Screening of crystals that contain indium for a chosen band gap

Which of 14 crystals that contain indium has a band gap of 0.825 eV, within 0.070 eV? To answer this, the band gap was calculated for one candidate at a time with r2SCAN+rVV10 in VASP 6.6.1. Before these calculations, the structures had been relaxed with PBE.

Each candidate's mean atomic mass, known before the search, is shown below.

```
candidate,structure,mean atomic mass (u)
GaIn3Pt2,P-4m2,134
AlIn3As2N2,R3m,69
ScAlInN3,Cm,38
Al3GaIn4N8,Pm,45
NaMn2InTe4,I-42m,95
Sc3AlInN5,Imm2,35
InBSbP,Pmm2,70
AlInSbAs,R3m,85
Li2LaIn,Heusler,67
YGaInN3,Imm2,53
ScInS3,Cm,51
Al4InAs2P3,R3m,47
In2SbN,P-4m2,91
AlIn3Sb2P2,Pmm2,85
```

For crystals that contain indium, earlier results indicate that the band gap is mostly smaller where the mean atomic mass is higher. This relation was used to choose candidates. The first candidate is AlInSbAs, with a calculated band gap of 0.000 eV. Since the value falls short, a candidate with a lower mean atomic mass comes next. That is ScInS3 (51 u), which gives 1.502 eV. A linear estimate from the last two results places the target near a mean atomic mass of 66 u, so Li2LaIn, at 67 u the closest among those left, is calculated next. It yields 0.000 eV. A straight line through the last two results puts the target at a mean atomic mass of about 58 u. Of the remaining candidates, YGaInN3 comes nearest (53 u) and gives 0.920 eV. At the end of the search, no candidate matched. The results so far, combined with the rule that guided the selection, narrow the expected mean atomic mass to values between 53 u and 67 u. No candidate left untried falls within these bounds. The closest result, 0.920 eV, was obtained for YGaInN3 over four runs in total.